To establish the pressure that gives Se2C (P4_2/mnm) a band gap of 2.18 eV (tolerance 0.05 eV), a series of HLE17 calculations was performed with VASP. Structural relaxation had been performed separately, using HSE06+D3, before the properties were calculated. Runs are available at 0, 1, 2, 3 and 4 GPa and at no other settings.

The search started at 0 GPa, where the value obtained was 2.78 eV. An extreme setting was used for the first run, and its value exceeded the target. The remaining candidates therefore all lay to one side of it. Moving to 2 GPa gave 2.16 eV.

The result is within the tolerance, and no further runs were needed. In total the search took two runs. Interpolating between the runs, exactly 2.18 eV would be reached at about 1.94 GPa.